Among 16 crystals that contain oxygen, one with an effective electron mass of 0.69 mₑ is sought, within 0.06 mₑ. The candidates are calculated one by one with HSE06 in VASP.

For reference, the table gives the band gap of all candidates. The numbers are from earlier calculations.

```
candidate,band gap (eV)
TiSiO4 (P6_3mc),5.928
SnO2 (rutile),2.945
Li8ZrSnO8 (Amm2),5.042
La2O3 (P-3m1),5.309
LaAuO2 (Pnnm),3.375
KTaO3 (cubic perovskite),3.507
SiO2 (I-42d),7.587
CaSiO3 (cubic perovskite),5.830
LaYAl2O6 (P4/mmm),4.621
LiTa2AgO6 (R3),3.870
LaCuO2 (P6_3/mmc),3.929
MgTiO3 (R3c),5.169
Cs2Sn2O3 (R-3m),1.712
Ba2BiPO6 (Fm-3m),3.910
Ge2Bi2O7 (Fd-3m),3.837
Ba4BiPO (I4mm),1.149
```

Earlier results for crystals that contain oxygen show a trend. Those with a larger band gap mostly have a larger effective electron mass. This trend guides the choice of candidates.

The first candidate is TiSiO4. Its effective electron mass comes out as 2.69 mₑ.

This is too high. So a crystal with a smaller band gap is next: Ba4BiPO, with 1.149 eV. It gives 0.26 mₑ.

A linear estimate from the last two results points to a band gap near 1.995 eV. The closest remaining candidate is Cs2Sn2O3 (1.712 eV). Its result is 0.33 mₑ.

From a straight line through the last two results, the band gap should be about 4.607 eV. LaYAl2O6, with 4.621 eV, is the nearest one left. It gives 0.46 mₑ.

This is too low. So a crystal with a larger band gap is next: MgTiO3, with 5.169 eV. It gives 1.70 mₑ.

By a straight line through the last two results, the target lies near a band gap of 4.723 eV. The next candidate is Li8ZrSnO8, with 5.042 eV. It gives 0.67 mₑ.

This crystal is the one that was searched for.